Which of 15 crystals that contain titanium has a density of states near the Fermi level of 1.4 states/eV per atom, within 0.1 states/eV per atom? Candidates are calculated one at a time with PBE in GPAW.

Earlier calculations provide the mean nearest-neighbour distance for every candidate. The following table collects these values.

| candidate | structure | mean nearest-neighbour distance (Å) |
|---|---|---|
| HfTi2C3 | I4/mmm | 2.1556 |
| TiTa2Al | P4/mmm | 2.8246 |
| HfTiSi2Ge2 | C2 | 2.6459 |
| TiAl2Ni2W | Imm2 | 2.5401 |
| Ti4Cr2AlSn | R-3m | 2.6704 |
| Ti3TaSi4 | Pm | 2.4941 |
| Ti3Hg | Pm-3n | 2.6756 |
| TiAlIr | P3m1 | 2.6756 |
| TiNbAl4 | Amm2 | 2.7300 |
| TiTaPb2O6 | P4/mmm | 2.1574 |
| TiW | P2_1/m | 2.7247 |
| TiAg3 | Cu3Au type | 2.9428 |
| Hf2TiN3 | P-3m1 | 2.2184 |
| TiAl2Ru2W | Imm2 | 2.6216 |
| TiNi | CsCl type | 2.6065 |

Earlier results for crystals that contain titanium show that those with a larger mean nearest-neighbour distance mostly have a higher density of states near the Fermi level. This guides the choice among the candidates. The search starts with TiTaPb2O6, which gives 0.3 states/eV per atom. The result is below the target. A larger mean nearest-neighbour distance is chosen next: TiNbAl4, with 2.7300 Å, which gives 0.6 states/eV per atom. The value lies below the target. The next choice is TiAg3, with a larger mean nearest-neighbour distance of 2.9428 Å. It gives 1.4 states/eV per atom. This value is within the tolerance. The search ends with this crystal, after three runs.